# Screening crystals of space group R3 for a wanted effective electron mass

Among 15 crystals of space group R3, we search for one with an effective electron mass of 0.129 mₑ within 0.020 mₑ, calculating each candidate separately with LDA in VASP. Before these calculations, the structures were relaxed with a different method, PBEsol. Values of minimum direct gap from earlier calculations are collected for all candidates in the following table.

```json
[
  {"candidate": "AlGaIn2O6", "minimum direct gap (eV)": 2.3},
  {"candidate": "AlGa3O6", "minimum direct gap (eV)": 3.5},
  {"candidate": "ScAlIn2O6", "minimum direct gap (eV)": 3.0},
  {"candidate": "Mg2SiGeO6", "minimum direct gap (eV)": 4.8},
  {"candidate": "Ge3Sn3N8", "minimum direct gap (eV)": 0.7},
  {"candidate": "AlGa4InP6", "minimum direct gap (eV)": 1.2},
  {"candidate": "Zn2GeSnO6", "minimum direct gap (eV)": 1.4},
  {"candidate": "Zn3TeO6", "minimum direct gap (eV)": 1.2},
  {"candidate": "Y3AlO6", "minimum direct gap (eV)": 4.6},
  {"candidate": "AlGa2InO6", "minimum direct gap (eV)": 2.8},
  {"candidate": "LuAlIn2O6", "minimum direct gap (eV)": 2.7},
  {"candidate": "YAlIn2O6", "minimum direct gap (eV)": 2.7},
  {"candidate": "MgSc2HfO6", "minimum direct gap (eV)": 4.5},
  {"candidate": "Mg2GeSnO6", "minimum direct gap (eV)": 2.7},
  {"candidate": "ScGaIn2O6", "minimum direct gap (eV)": 2.6}
]
```

The next candidate was chosen using a trend from earlier results for crystals of space group R3: a larger minimum direct gap mostly goes with a larger effective electron mass. For the first candidate, LuAlIn2O6, the result is 0.286 mₑ. This is too high, so a crystal with a smaller minimum direct gap is next: AlGaIn2O6, whose minimum direct gap is 2.3 eV. It gives 0.231 mₑ. A straight line through the last two results puts the target at a minimum direct gap of about 1.6 eV. Of the remaining candidates, Zn2GeSnO6 comes nearest (1.4 eV), and it gives 0.205 mₑ. Too high, so a crystal with a smaller minimum direct gap is tried: AlGa4InP6, at 1.2 eV, which gives 0.140 mₑ. This crystal is therefore the one the search was looking for.